The aim of this series of runs is to find the pressure at which the lattice parameter c of ZrTeH2O6 (R-3) reaches 14.704 Å, within 0.020 Å. Each run is a PBE calculation in VASP. The settings available for runs are 0, 4, 8 and 16 GPa, and each run uses exactly one of them.

Starting at 16 GPa, the value obtained is 14.388 Å.

The result up to here was too low. Given that pressure usually shortens the lattice parameters, the appropriate next setting was 8 GPa, and it gave 14.589 Å.

From a straight line through the previous two points, the target should lie at about 3.4 GPa. The run at 4 GPa, the closest setting available, returns 14.697 Å.

This is within the tolerance of the target, so the search ended here after three runs.